The mean nearest-neighbour distance of crystals that contain selenium: a search for a target value

Here we search among crystals. There are 12 crystals that contain selenium to choose from. We want a mean nearest-neighbour distance of 2.17 Å (within 0.02 Å). Each calculation uses MACE with MACE-MPA-0 and covers one candidate. To guide the choice, we use the mean atomic mass. It is known for all candidates, as listed below.

```json
[
  {"candidate": "SrSe2 (I4/mmm)", "mean atomic mass (u)": 82},
  {"candidate": "MgCd2Te2Se (P3m1)", "mean atomic mass (u)": 97},
  {"candidate": "ZrCdSeC (P3m1)", "mean atomic mass (u)": 74},
  {"candidate": "NaBiSe2 (R-3m)", "mean atomic mass (u)": 97},
  {"candidate": "CaTiSeO2 (P3m1)", "mean atomic mass (u)": 40},
  {"candidate": "La8SeS7O4 (P1)", "mean atomic mass (u)": 74},
  {"candidate": "Ga2SeS (Pmn2_1)", "mean atomic mass (u)": 63},
  {"candidate": "HfTi3Se8 (Cmmm)", "mean atomic mass (u)": 79},
  {"candidate": "HgPbSe2 (P-4m2)", "mean atomic mass (u)": 141},
  {"candidate": "Cu2ZnSnSe4 (I-42m)", "mean atomic mass (u)": 78},
  {"candidate": "Al4FeHgSe8 (F-43m)", "mean atomic mass (u)": 71},
  {"candidate": "CdPbSe2 (I4/mcm)", "mean atomic mass (u)": 119}
]
```

In earlier results for crystals that contain selenium, mean atomic mass and mean nearest-neighbour distance mostly rise together. So we pick candidates by their mean atomic mass.

1. We begin with HfTi3Se8. Its calculated mean nearest-neighbour distance is 2.67 Å.
2. Too high, so the next pick has a lower mean atomic mass. That is CaTiSeO2, at 40 u, and it comes out at 2.17 Å.

This crystal meets the target, 2.17 Å, and we stop after two runs.